Among 9 crystals of space group I4mm that contain tin, one with a density of states near the Fermi level of 0.32 states/eV per atom, within 0.01 states/eV per atom, was sought by calculating candidates in sequence with GPAW 26.7.0 and PBEsol.

Earlier calculations provide the following values of the mean nearest-neighbour distance for the candidates.

| candidate | mean nearest-neighbour distance (Å) |
|---|---|
| CaCuSnO4 | 2.0429 |
| BaCuSnS4 | 2.5811 |
| AlCuSn | 2.6823 |
| InCu2Au2Sn | 2.6801 |
| SnP | 2.6116 |
| GaCuSn | 2.7013 |
| InCu2AuSn2 | 2.7099 |
| TiNbSn2O6 | 1.9966 |
| NiCu2AuSn2 | 2.5559 |

Earlier results show a tendency among crystals of space group I4mm that contain tin: a larger mean nearest-neighbour distance mostly goes with a higher density of states near the Fermi level. This served as a guide for the choice.

1. A first calculation for GaCuSn gave 0.39 states/eV per atom.
2. With the result too high, a smaller mean nearest-neighbour distance was called for, and NiCu2AuSn2 (2.5559 Å) came next, giving 0.34 states/eV per atom.
3. As the result was above the target, the next candidate needed a smaller mean nearest-neighbour distance. CaCuSnO4, with 2.0429 Å, gave 0.11 states/eV per atom.

The search ended without a match. From the results so far and the rule that guided the search, the wanted crystal should have a mean nearest-neighbour distance between 2.0429 Å and 2.5559 Å, yet none of the untried candidates falls in that range. The closest result was that of NiCu2AuSn2, at 0.34 states/eV per atom.